Matching a chosen bulk modulus within crystals of space group P4/mmm

Aim: among 13 crystals of space group P4/mmm, find one with a bulk modulus of 224.12 GPa, within 8.00 GPa. Candidates are calculated one by one with PET-MAD-S 1.6 in UPET 0.3.1. The volume per atom of every candidate is already known from earlier calculations. The values are these.

| candidate | volume per atom (Å³) |
|---|---|
| InCu2Au | 15.36 |
| TaNb2Mo3 | 16.82 |
| GaInS2 | 20.19 |
| TiInN2 | 11.16 |
| TiAl6W | 15.11 |
| NaAgICl | 26.61 |
| Cs2LiGaI6 | 39.93 |
| NbMo3 | 16.22 |
| CsRbF2 | 24.94 |
| RbNaF2 | 18.59 |
| WTeS6 | 29.19 |
| ReMoO6 | 13.37 |
| GeSnTeSe | 27.30 |

Among crystals of space group P4/mmm, a larger volume per atom has mostly gone with a lower bulk modulus in earlier results. The search uses this as a guide, within crystals of space group P4/mmm.

The first candidate is TaNb2Mo3, with a bulk modulus of 160.83 GPa.

Below the target, so the search moves to a smaller volume per atom. TiInN2, with 11.16 Å³, gives 217.25 GPa.

The crystal matches the target of 224.12 GPa, so no further crystals need checking.